The aim is to determine the biaxial strain in the (001) plane at which the volume per atom of CrFeNi2 (Pmmm) reaches 11.20 Å³ to within 0.03 Å³. The question is addressed through calculations with PBE in Quantum ESPRESSO. Runs were possible at -1.6, -0.8, 0, +0.8 and +1.6 % only, and the discussion below is confined to these settings.

As a starting point, the calculation at 0 % gives 11.35 Å³.

At -0.8 %, the calculation gives 11.21 Å³. This setting was selected because the preceding value was too high and because stretching a crystal usually gives it more volume. This is sufficiently close to the target value of 11.20 Å³, and the search ends here.